# Locating the thickness of a film with (010) faces at which HfPtSi2 (Pmn2_1) attains a given surface energy

We sought the thickness of a film with (010) faces at which the surface energy of HfPtSi2 (Pmn2_1) reaches 1.886 J/m² to within 0.010 J/m², using PBEsol calculations in SIESTA. Runs are available at 5.7, 11.4, 17.1 and 22.8 Å and at no other settings.

The first run was performed at 22.8 Å and gave 2.112 J/m².

An extreme setting was used for the first run, and its value exceeded the target. The remaining candidates therefore all lay to one side of it. Moving to 17.1 Å gave 2.109 J/m².

Since the step did not go far enough, the next point was taken beyond it, at 11.4 Å, giving 2.090 J/m².

The last step moved in the right direction but not far enough, so the next calculation was made further on, at 5.7 Å. It gave 1.889 J/m².

The target is satisfied at 5.7 Å, where the value is 1.889 J/m². This required four runs.